The task is to find the pressure at which Si3Sn (P3m1) has a lattice parameter c of 6.6676 Å, to within 0.0040 Å. The calculations use PET-OMat-S in UPET 0.3.1. Our choice is restricted to 0, 1, 2 and 3 GPa, because these are the only settings at which a run can be done.

The first run, at 2 GPa, gives 6.6428 Å.
The value so far is too low. Since pressure usually shortens the lattice parameters, the next run uses 0 GPa, which gives 6.6968 Å.
The linear estimate from the two latest results is about 1.1 GPa. The closest setting to that is 1 GPa, which gives 6.6687 Å.
With this, we are within the tolerance of the target, and no further runs are needed.

The following table summarises the runs discussed so far, from first to last.

```
pressure (GPa)   c (Å)
2               6.6428
0               6.6968
1               6.6687
```